# The biaxial strain in the (0001) plane that brings GaInTe2 (P-6m2) to a chosen volume per atom

The volume per atom of GaInTe2 (P-6m2) should come to 33.3 Å³, within 0.1 Å³. The question is which biaxial strain in the (0001) plane achieves this, and PBE+D3(BJ) calculations in VASP settle it. Runs were possible at a fixed set of values, namely -0.8, 0, +0.8 and +1.6 %.

We start at 0 %. The result is 32.6 Å³. The result is too low. Basic physics says that stretching a crystal usually gives it more volume. This makes +0.8 % the sensible next setting. It returns 33.0 Å³. Following a straight line through the last two points leads to about +1.40 %. The nearest setting on offer is +1.6 %, and it yields 33.3 Å³. It lies within the tolerance of the target. No further run is needed.